### Fe2Ni8PdPt (Pm): setting the volume per atom by strain along [001] under uniaxial stress

The question is which strain along [001] under uniaxial stress brings the volume per atom of Fe2Ni8PdPt (Pm) to 11.86 Å³, within 0.01 Å³. Calculations with PBE in VASP answer it. Runs are possible only at -4.5, -3, -1.5 and 0 %.

The first run, at 0 %, gives 11.91 Å³.

The value so far is too high. It is known that stretching a crystal usually gives it more volume. This points to −1.5 %. The run there gave 11.86 Å³.

This matches the target within the tolerance. The search ends here.